# Searching crystals of space group P6_3/mcm that contain tin for a target lattice parameter a

The task is to find, among 11 crystals of space group P6_3/mcm that contain tin, one with a lattice parameter a of 8.64 Å, to within 0.03 Å. Each candidate is calculated separately with PET-OMat-S in UPET.

The mean atomic mass of each candidate is already known and is listed in the table below.

| candidate | mean atomic mass (u) |
|---|---|
| Zr5AuSn3 | 112.14 |
| La5Sn3 | 131.33 |
| Hf5CuSn3 | 145.79 |
| Ti5Sn3 | 74.43 |
| Hf5CoSn3 | 145.28 |
| Lu5Sn3 | 153.87 |
| Mn5Sn3 | 78.85 |
| Hf5GaSn3 | 146.48 |
| Zr5Sn3 | 101.53 |
| Zr5CuSn3 | 97.31 |
| Sc5Sn3 | 72.61 |

Within crystals of space group P6_3/mcm that contain tin, the lattice parameter a has mostly been larger where the mean atomic mass is higher, according to earlier results. This rule, limited to crystals of space group P6_3/mcm that contain tin, steers the choice of candidates.

We begin with Hf5CuSn3. Its lattice parameter a comes out as 8.57 Å. The result falls short, and the next choice is Lu5Sn3, whose mean atomic mass of 153.87 u is higher. It yields 8.77 Å. The last two points, on a straight line, reach the target at a mean atomic mass near 148.62 u. The nearest candidate still untried is Hf5GaSn3 (146.48 u), which gives 8.63 Å. At 8.63 Å, the value for Hf5GaSn3 is close enough to 8.64 Å, so the search is complete after three runs.